Using PBE in ABINIT, the volume per atom is calculated for one candidate after another, in order to find which of 9 crystals of space group P4/mmm reaches 38.8 Å³ within 1.0 Å³. Already known for all candidates is the mean atomic mass, listed in the table below.

| candidate | mean atomic mass (u) |
|---|---|
| Ba2ScTaO6 | 60 |
| Cs2SnPbI6 | 135 |
| BaZr2PbO6 | 62 |
| Ba2SrBiP | 120 |
| CrInCN | 48 |
| LiCuF2 | 27 |
| Cs2SnPbCl6 | 80 |
| NiRu | 80 |
| Cs2SnPbBr6 | 107 |

Earlier results for crystals of space group P4/mmm show that those with a higher mean atomic mass mostly have a larger volume per atom. This guides the choice of candidates. The first crystal calculated is NiRu, with a result of 12.4 Å³. The result lies below the target. The next choice is therefore Ba2SrBiP, whose mean atomic mass of 120 u is higher. Its result is 39.3 Å³. This lies within the tolerance, and the crystal is accordingly the one sought.